Search among 13 films that contain lanthanum for a density of states near the Fermi level of 2.7 states/eV per atom, tolerance 0.1 states/eV per atom. Method: PBE in the unnamed plane-wave code, one candidate per run. The candidates and their mean nearest-neighbour distance, as found in earlier calculations, are as follows.

\begin{tabular}{lrrr}
\hline
candidate & crystal structure & film & mean nearest-neighbour distance (Å) \\
\hline
La3In(111) & Cu3Au type & 5.9 Å & 3.346 \\
LaGa2Ni(100) & Cmmm & 4.3 Å & 2.528 \\
LiLaVO4(100) & P4/nmm & 7.6 Å & 2.005 \\
LaGeSn(100) & I-4m2 & 6.5 Å & 2.862 \\
La2ScTaTe2(100) & – & 9 Å, Ta at the surface & 2.918 \\
LaY(11-20) & R3m & 3.7 Å & 3.434 \\
LaMn2Si2(101) & I4/mmm & 11.3 Å & 2.499 \\
La6MgIn(010) & Cm & 5.6 Å & 3.404 \\
LaScTe(100) & P4/nmm & 4.4 Å & 3.127 \\
La2ScNbTe2(100) & – & 9 Å, Nb at the surface & 2.924 \\
LaI(11-20) & NiAs type & 6.0 Å & 3.284 \\
La2CoRuO6(010) & P2\_1/c & 8.6 Å & 2.059 \\
LaNiSi(100) & I4\_1md & 6.3 Å & 2.538 \\
\hline
\end{tabular}

Earlier results on films that contain lanthanum are used here. In that group, the density of states near the Fermi level is mostly higher where the mean nearest-neighbour distance is larger.

First candidate: LaI(11-20). Its density of states near the Fermi level is 1.3 states/eV per atom.

Below target. Next candidate: LaY(11-20), whose mean nearest-neighbour distance is larger at 3.434 Å. Result: 2.7 states/eV per atom.

This is the crystal in question, and the search is done.